**A search over the biaxial strain in the (0001) plane for a wanted volume per atom of Al4Se3S (P3m1)**

Target: a volume per atom of 22.994 Å³ for Al4Se3S (P3m1), within 0.070 Å³, reached by adjusting the biaxial strain in the (0001) plane. Method: PET-OMAD-S+D3(BJ), in UPET. Within this protocol, a run can be made at each of -1.5, 0, +1.5 and +3 %, and at no setting outside this list.

The first run, at 0 %, gives 22.532 Å³.

So far the result is too low. It is known that stretching a crystal usually gives it more volume. The search therefore continues with +1.5 %, and the calculation returns 22.983 Å³. The deviation from the target is now within the tolerance. The search therefore ends after two runs.